For Cd4TeSeS2 (Amm2), I'm looking for the biaxial strain in the (100) plane that gives a minimum direct gap of 0.667 eV ± 0.020 eV, using r2SCAN in VASP 6.6.1. Calculations were possible at -1.6, -0.8, 0, +0.8 and +1.6 %, and at no other settings.

Run 1 at 0 % comes out at 0.754 eV. The value is above the target, but one run says nothing about the slope. A second run at +0.8 % gives 0.669 eV. That is within the tolerance, so the search stops here.